Task: find which of 11 films that contain germanium has a work function of 3.875 eV, within 0.030 eV. The work function is calculated for one candidate at a time, with PBE in the unnamed plane-wave code. The candidates and their mean nearest-neighbour distance, as found in earlier calculations, are as follows.

```
candidate,crystal structure,film,mean nearest-neighbour distance (Å)
NbMnGe4(100),–,"8 Å, Ge at the surface",2.636
LiSiGe(11-20),R3m,11.6 Å,2.484
Ti2SiGe(010),C2/m,7.3 Å,2.634
PdRu4Si2Ge(100),–,"10 Å, Pd at the surface",2.442
WSiGe(010),Pmmn,4.0 Å,2.584
ZrTiSi2Ge2(110),F222,11.0 Å,2.611
GePb2(100),I-4m2,4.7 Å,2.972
NbFe6Ge6(10-11),P6/mmm,11.5 Å,2.484
Si4Ge4SnC(100),Imm2,5.7 Å,2.264
Ta3SiGe5(001),C2,13.5 Å,2.594
CoNiRuGe6(11-20),P3m1,8.1 Å,2.416
```

The choice follows a trend seen in earlier results. For films that contain germanium, those with a larger mean nearest-neighbour distance mostly have a smaller work function.

First candidate: PdRu4Si2Ge(100). Its work function is 4.595 eV. Too high. We choose GePb2(100), with a larger mean nearest-neighbour distance of 2.972 Å. It gives 3.854 eV. This is the crystal in question, and the search is done.